# SnO2 (I4_1/amd): finding the biaxial strain in the (100) plane that gives a chosen mean nearest-neighbour distance

At what biaxial strain in the (100) plane does the mean nearest-neighbour distance of SnO2 (I4_1/amd) reach 1.96 Å, within 0.01 Å? Calculations with rigid-ion Morse in LAMMPS 22 Jul 2025 answer this question. Only the settings -4.5, -3, -1.5 and 0 % can be computed.

A first calculation at 0 % gives 2.03 Å. The current value is too high. Since stretching a crystal usually moves its atoms apart, the setting should move accordingly. The next run uses -3 %. Its value is 1.99 Å. By a linear estimate, the target lies at about -5.3 %. The closest setting we can use is -4.5 %, which gives 1.96 Å. This lies within the tolerance. The search ends here.